At what share of Se replaced by S does GaAgHg2Se4 (I-42m) have a volume per atom of 26.209 Å³, to within 0.200 Å³? I find out with calculations in VASP, using PBEsol. For this question I am restricted to runs at 0, 25, 50, 75 and 100 %.

At 25 % the result is 25.673 Å³. That is too low, and one run does not show which way to go, so I make a second run at 50 %. It gives 24.816 Å³. A linear estimate from the last two runs puts the target near 9 %. I run at 0 %, the closest available setting, and get 26.597 Å³. Since the settings 0 % and 25 % are adjacent and bracket 26.209 Å³ without either coming within the tolerance, no setting satisfies the target. I take 0 %, with 26.597 Å³, as the closest result. Linear interpolation between the two suggests about 10 %.